At which biaxial strain in its plane does GeSeS (single layer) have a mean nearest-neighbour distance of 2.4944 Å? Tolerance 0.0030 Å. Runs use PBE+D3(BJ) in CP2K. We can compute at -2, -1, 0, +1 and +2 % and at no other settings.

Started at +2 %. Result: 2.5132 Å. Value too high at this point. Stretching a crystal usually moves its atoms apart, so we try +1 % next. The run gives 2.5007 Å. Right direction, not far enough. Next: -1 %. It gives 2.4769 Å. Bracketed between -1 % and +1 %. At 0 %: 2.4879 Å. 0 % and +1 % are neighbours, and the target of 2.4944 Å falls between their results. Neither is close enough. The search ends without a match. Best is +1 %, at 2.5007 Å. Linear interpolation gives about +0.5 % for the target.